Screening films that contain titanium by net spin moment per atom

Goal: a net spin moment per atom of 0.24 μB, within 0.03 μB, among 9 films that contain titanium. The net spin moment per atom comes from r2SCAN calculations in the unnamed plane-wave code, one candidate at a time. The structures used here come from earlier relaxations with PBEsol. The following table shows the density of states near the Fermi level of the candidates, as obtained in earlier calculations.

| candidate | crystal structure | film | DOS within 0.2 eV of the Fermi level (states/eV per atom) |
|---|---|---|---|
| Ti2Nb2SeO7(100) | – | 13 Å, Se at the surface | 0.35 |
| Ti2Ru2SO7(010) | – | 13 Å, S at the surface | 0.52 |
| TiCr2S4(001) | C2/m | 15.8 Å | 0.57 |
| Ti3Sn(110) | Fm-3m | 6.9 Å | 0.82 |
| Ti3SO5(110) | – | 10 Å, S at the surface | 0.12 |
| Ti2Co3Pt3(111) | – | 8 Å, Pt at the surface | 0.68 |
| TiAu(110) | Pmma | 3.6 Å | 0.79 |
| TiVO4(100) | P-42_1m | 4.6 Å | 0.25 |
| Ti3O5(001) | Cmcm | 14.9 Å | 0.34 |

For films that contain titanium, earlier results suggest that a higher density of states near the Fermi level mostly goes with a larger net spin moment per atom, and the choice of candidates follows this.

TiAu(110) is calculated first and gives 0.76 μB. Too high, so I pick Ti2Nb2SeO7(100), whose density of states near the Fermi level is lower at 0.35 states/eV per atom. Its result is 0.09 μB. The last two results, on a straight line, call for a density of states near the Fermi level near 0.45 states/eV per atom. Ti2Ru2SO7(010) comes closest with 0.52 states/eV per atom and gives 0.26 μB. So this is the crystal that fits the target of 0.24 μB. The search ends after three runs.